## Finding the strain along [010] under uniaxial stress that gives NaCo5O3F5 (Cm) a chosen uniaxial stress

We searched for the strain along [010] under uniaxial stress that gave NaCo5O3F5 (Cm) a uniaxial stress of 0.93 GPa, within 0.20 GPa. The calculations used SevenNet-0 in SevenNet. We could run the calculations at -3, -1.5, +1.5 and +3 % and at no other settings.

At −3 %, the first run gave −1.83 GPa. More stretching needs more tensile stress. The value so far was too low, so this fixed the side to search. We ran +1.5 % and obtained 0.98 GPa. This lay within the tolerance of the target, so we stopped.